Calculations with r2SCAN+rVV10 in the unnamed code, made for one candidate at a time, are to find which of 15 crystals of three elements has a transverse speed of sound of 2.50 km/s, within 0.10 km/s.

Earlier calculations give the volume per atom of each candidate, as listed below.

| candidate | volume per atom (Å³) |
|---|---|
| MgSiAs2 (I-42d) | 23.2 |
| GaInAs2 (Amm2) | 25.2 |
| In3As2P (Imm2) | 27.2 |
| In4As3P (Amm2) | 27.4 |
| Ti2CN (P4/mmm) | 9.7 |
| AlInS3 (R3c) | 19.3 |
| Ba3SrSi8 (R32) | 24.7 |
| YNiSb (half-Heusler) | 20.9 |
| WPbO4 (I4_1/a) | 14.8 |
| ZrGe3O8 (Cmmm) | 10.1 |
| SrSeO3 (P2_1/m) | 15.0 |
| Cr2CdS4 (spinel) | 19.2 |
| GaInAs2 (R3m) | 25.3 |
| YSc2N3 (P-3m1) | 12.4 |
| ZrNiF6 (Fm-3m) | 15.9 |

Since earlier results for crystals of three elements mostly pair a larger volume per atom with a lower transverse speed of sound, the candidates are chosen accordingly.

1. For In3As2P, the first candidate, the calculated transverse speed of sound is 2.38 km/s.
2. This is too low, so a crystal with a smaller volume per atom comes next: GaInAs2 (R3m), with a volume per atom of 25.3 Å³. It gives 2.54 km/s.

The value matches 2.50 km/s within the tolerance, so this is the crystal sought.